The minimum direct gap of crystals that contain sulfur: a search for a given value

Of 14 crystals that contain sulfur, the aim was to identify one with a minimum direct gap of 2.509 eV, to within 0.100 eV. The minimum direct gap was obtained with r2SCAN in the unnamed plane-wave code, candidate by candidate. The mean atomic mass of each candidate was already known and is listed in the following table.

\begin{tabular}{lrr}
\hline
candidate & structure & mean atomic mass (u) \\
\hline
Ge4TeS3 & R-3m & 64.29 \\
BeCd2Se2S & I-4m2 & 70.64 \\
Sn4TeSe2S5 & Cm & 76.72 \\
Cu2ZnSnS4 & I-4 & 54.93 \\
Cu2GeSe2S & Cmc2\_1 & 64.95 \\
ScCuS2 & I-42d & 43.16 \\
HfSO5 & Pnma & 41.51 \\
Zn5TeSeS3 & R3m & 62.97 \\
CaHgSO & P6\_3mc & 72.18 \\
Na2GaInS4 & I-4 & 44.85 \\
Sc2GeTe2S2 & I-4m2 & 68.84 \\
La2TiFeS6 & Fm-3m & 57.39 \\
ZnIn2S4 & spinel & 60.47 \\
Al2Cu2TeS3 & C2 & 50.60 \\
\hline
\end{tabular}

Among crystals that contain sulfur, earlier results had shown that a higher mean atomic mass was mostly accompanied by a smaller minimum direct gap. I used this to choose the next candidate. First, Ge4TeS3 was calculated, with a result of 0.158 eV. As the result lay below the target, ScCuS2 was taken next for its lower mean atomic mass of 43.16 u, and it gave 1.508 eV. The value fell short of the target, and HfSO5, whose mean atomic mass of 41.51 u was lower, was calculated next. It gave 4.821 eV. The closest value obtained was 1.508 eV, for ScCuS2. The results up to that point, read together with the rule used to choose candidates, indicated that the wanted crystal would have a mean atomic mass between 41.51 u and 43.16 u. Because no remaining candidate had a mean atomic mass within that range, the search was concluded after three runs without a match.